We looked for the biaxial strain in the (0001) plane at which Al4C3 (R-3m) has a bulk modulus of 168.5 GPa, to within 1.0 GPa, using PBEsol in Quantum ESPRESSO. The possible settings were -0.5, 0, +0.5 and +1 %, and runs were restricted to these.

At +1 %, the first calculation gave 154.6 GPa. After the first run at the end of the range gave too low a value, the only settings left were on one side of it. We ran +0.5 % next. The result was 160.0 GPa. A straight line through the last two runs reached the target at about -0.29 %. The nearest available setting was -0.5 %, which gave 171.1 GPa. The target lay between the results at -0.5 % and +0.5 %, so the next run was at 0 %, between the two. It gave 165.5 GPa. We found no setting that hit 168.5 GPa within the tolerance. The neighbouring settings -0.5 % and 0 % fell on either side of it, and the closer result came from -0.5 %, at 171.1 GPa. A straight line through both results crossed the target near -0.27 %.